Question: what biaxial strain in the (0001) plane gives SiC2 (P-3m1) a density of 3.185 g/cm³, within 0.006 g/cm³? Runs at several settings with PBEsol in VASP answer it. Possible runs are restricted to the settings -1, -0.5, 0, +0.5 and +1 %.

At -1 % the result is 3.229 g/cm³. So far the result is too high. From physics we know that stretching a crystal usually lowers its density. Following that, the next run is at 0 %, which gives 3.172 g/cm³. The runs at -1 % and 0 % lie on either side of the target. We choose -0.5 % between them and obtain 3.200 g/cm³. No available setting meets the tolerance. The target 3.185 g/cm³ falls between the results of the neighbouring settings -0.5 % and 0 %. Of these, 0 % comes closest, at 3.172 g/cm³. Drawing a straight line between the two results, the target would be reached at about -0.23 %.

All runs from this search are collected below in the order they were carried out.

```
strain (%)  density (g/cm³)
-1                    3.229
0                     3.172
-0.5                  3.200
```